We wanted to find the pressure at which the change in volume per atom of Bi4Te4SeS (C2/m) came to -4.985 %, within 0.400 %, and answered this with PET-MAD-S 1.6+D3(BJ) calculations in UPET. The available settings were 2, 4, 6 and 8 GPa, and no calculations were made between or beyond them.

The search started with a run at 4 GPa, which gave -8.612 %.

The value was too low. Since one run could not tell us the direction, we tried 6 GPa next and obtained -11.400 %.

A straight line through the last two runs reached the target at about 1.4 GPa. The nearest available setting was 2 GPa, which gave -5.020 %.

This met the target: at 2 GPa the result was -5.020 %.